## Screening crystals that contain oxygen by bulk modulus

Target: a bulk modulus of 102.0 GPa, within 6.0 GPa. Candidates: 14 crystals that contain oxygen. Each is calculated in turn with MACE-MPA-0, using MACE.

Each candidate's formation energy, as found in earlier calculations, is given in the table.

```
candidate            formation energy (eV/atom)
ScIn2Cu3O6 (P-3m1)                       −1.689
Ge3N2O3 (Cmc2_1)                         −0.892
Mg3Zn2HgO6 (C2)                          −1.946
LiHgO (P4/mmm)                           −0.924
ScInB2O6 (R32)                           −2.696
ZrPbSeO2 (P4/mmm)                        −1.924
MgHfB2O6 (R-3)                           −3.015
Ca8ZnSnO10 (R-3m)                        −2.700
Cs2K3CuTeO2 (P-4m2)                      −1.094
YAl3O6 (R3)                              −3.216
KYHf2O6 (P4/mmm)                         −3.334
HfGeO4 (P4/nbm)                          −2.734
Ga6O (R-3m)                              −0.406
TiO2 (P3_221)                            −3.176
```

The choice uses a trend from earlier results for crystals that contain oxygen: where the formation energy is higher, the bulk modulus is mostly lower. The first candidate is ScInB2O6. Its bulk modulus comes out as 149.7 GPa. To lower the result, the next crystal has a higher formation energy: ZrPbSeO2, −1.924 eV/atom, giving 101.0 GPa. This crystal meets the target 102.0 GPa, and the search ends.